We ask at which thickness of a film with (10-10) faces the work function of MoN (P6_3/mmc) reaches 4.866 eV within 0.001 eV, and answer this with PBEsol calculations in GPAW. We compute this quantity only at 4.9, 7.4, 9.8 and 12.3 Å.

The search begins at 9.8 Å, which yields 4.863 eV. Being too low, this result needs a second run to indicate the direction. At 12.3 Å, we obtain 4.866 eV. With this value inside the tolerance around the target of 4.866 eV, the search concludes.